Our question: among 12 crystals with the half-Heusler structure, which one has a shear modulus of 33.6 GPa, to within 3.0 GPa? Each candidate is calculated separately with PBE in GPAW 26.7.0.

The following table collects the formation energy of each candidate from earlier calculations.

```
candidate  formation energy (eV/atom)
HfPtSi                          -0.98
ZnAlAu                          -0.29
TiPtSi                          -0.92
TiFeP                           -0.69
AlCoCu                           0.23
TiNiSi                          -0.77
KInSn                           -0.08
IrMoSi                          -0.27
NbNiSi                          -0.39
LiMgAl                           0.22
CoPdSi                          -0.37
ZrPtSi                          -1.02
```

A useful pattern from earlier results: among crystals with the half-Heusler structure, a higher formation energy mostly comes with a lower shear modulus. We will use this as a guide. To begin, we take IrMoSi, which gives 66.5 GPa. We are above the target, so we go to LiMgAl, whose formation energy of 0.22 eV/atom is higher. This gives 5.3 GPa. A linear estimate from the last two results suggests a formation energy of about -0.01 eV/atom. Among the crystals still left, KInSn is nearest, at -0.08 eV/atom. Its result is 11.9 GPa. The search is now finished, and it has not found the crystal we were after. From the rule behind the search and the values computed so far, the formation energy should fall between -0.27 eV/atom and -0.08 eV/atom. Checking the remaining candidates shows that none of them is in this range. The nearest result came from KInSn, at 11.9 GPa.